We want to know at which pressure the lattice parameter b of Ta2InBiSe8 (P2) reaches 7.8176 Å, within 0.0040 Å. We answer this with PBE+D3(BJ) calculations in VASP. Runs are available at 0, 0.5, 1, 1.5 and 2 GPa and at no other settings.

Starting at 0 GPa, we get a result of 7.8623 Å. The value obtained so far is too high. Since pressure usually shortens the lattice parameters, the next run uses 0.5 GPa, which gives 7.8392 Å. A straight line through the last two runs reaches the target at about 0.97 GPa. The nearest available setting is 1 GPa, which gives 7.8185 Å. This is within the tolerance, so the search is complete.

Each of the runs above appears in the table below, in the order it was made.

| pressure (GPa) | b (Å) |
|---|---|
| 0 | 7.8623 |
| 0.5 | 7.8392 |
| 1 | 7.8185 |